For MgZn4O5 (Imm2), the share of O replaced by S is varied until the lattice parameter a comes to 3.71 Å, within 0.03 Å. The calculations use r2SCAN in the unnamed code. The available settings are 0, 40, 60, 80 and 100 %, and runs at any other setting are not possible.

Starting at 40 % gives 3.49 Å. This is under the target. A second point is needed to see which way to move, so the next run is at 0 %: 3.23 Å. A linear estimate from the last two runs puts the target near 74 %. The next run is at 80 %, the closest setting available, and gives 3.72 Å. That meets the target of 3.71 Å. Search complete.